**Screening of crystals that contain tungsten for a target density of states near the Fermi level**

The task was to find which of 9 crystals that contain tungsten had a density of states near the Fermi level of 0.9 states/eV per atom, within 0.1 states/eV per atom. The density of states near the Fermi level was calculated with PBEsol in GPAW 26.7.0 for one candidate at a time. For the geometry, structures that had previously been relaxed with PBE were used. The known mean atomic mass of the candidates is listed in the next table.

```json
[
  {"candidate": "WN", "structure": "I4/mmm", "mean atomic mass (u)": 98.9},
  {"candidate": "WP2", "structure": "Cmc2_1", "mean atomic mass (u)": 81.9},
  {"candidate": "TiW", "structure": "Cmmm", "mean atomic mass (u)": 115.9},
  {"candidate": "WMoC2", "structure": "P-3m1", "mean atomic mass (u)": 76.0},
  {"candidate": "PtW3Si5", "structure": "Imm2", "mean atomic mass (u)": 98.6},
  {"candidate": "WN", "structure": "P6_3/mmc", "mean atomic mass (u)": 98.9},
  {"candidate": "TaRuW", "structure": "P3m1", "mean atomic mass (u)": 155.3},
  {"candidate": "TaW3", "structure": "Ama2", "mean atomic mass (u)": 183.1},
  {"candidate": "HfWN2", "structure": "P3m1", "mean atomic mass (u)": 97.6}
]
```

The choice was guided by earlier results for crystals that contain tungsten, in which a higher mean atomic mass was mostly found together with a higher density of states near the Fermi level.

For the first candidate, HfWN2, the density of states near the Fermi level was 0.3 states/eV per atom. The value was too low. The next candidate therefore had a higher mean atomic mass: TaRuW, with 155.3 u, which gave 1.0 states/eV per atom. Since this was close enough to 0.9 states/eV per atom, this crystal was the one looked for and the search ended after two runs.